Among 13 films with (010) faces, we search for one with an ionisation energy of 6.001 eV, within 0.070 eV, calculating each candidate in turn with HSE06@PBE in GPAW. A prior relaxation with PBE fixes the crystal structures used here.

Earlier work has calculated the band gap for all candidates. The table lists them.

```
candidate        crystal structure    film  band gap (eV)
GaInN2(010)                 Pmc2_1   5.9 Å          1.729
Li2PdO2(010)                  Immm   5.7 Å          2.907
NaLiCl2O8(010)                Amm2  10.2 Å          7.393
AlB2N3(010)                     Cm   4.0 Å          2.349
Ga3InN4(010)                    Cm   8.3 Å          2.102
MgZnO2(010)                   C2/m   6.1 Å          2.671
Ga3AlN4(010)                    Cm   6.4 Å          3.191
AlGa3InAs5(010)                 Cm   8.3 Å          1.702
Al2GaP3(010)                    Cc  11.7 Å          1.920
GeSn2Te2Se(010)             P2_1/m   6.5 Å          0.946
ZrO2(010)                   P2_1/c   7.9 Å          3.579
GaAl3N4(010)                    Cm   7.9 Å          3.621
Na3Ag2F5(010)                 Immm   7.3 Å          3.422
```

Earlier results for films with (010) faces show that those with a larger band gap mostly have a higher ionisation energy as well. This trend guides the choice of candidates.

First up is Na3Ag2F5(010), yielding 6.657 eV.

Since the value lies above the target, we choose AlB2N3(010) for its smaller band gap, 2.349 eV. Its result is 6.109 eV.

A straight line through the last two results puts the target at a band gap of about 2.138 eV. Of the remaining candidates, Ga3InN4(010) comes nearest with 2.102 eV, and it gives 6.392 eV.

Against expectation, Ga3InN4(010) takes the result further from the target. The band gap clearly does not settle everything, and the search goes on. To bring the value down, we try AlGa3InAs5(010), with a band gap of 1.702 eV, which is smaller. It returns 5.408 eV.

A linear estimate from the last two results points to a band gap near 1.943 eV. The closest candidate left is Al2GaP3(010), at 1.920 eV, which yields 6.065 eV.

This crystal fits the target, and the search finishes after five runs.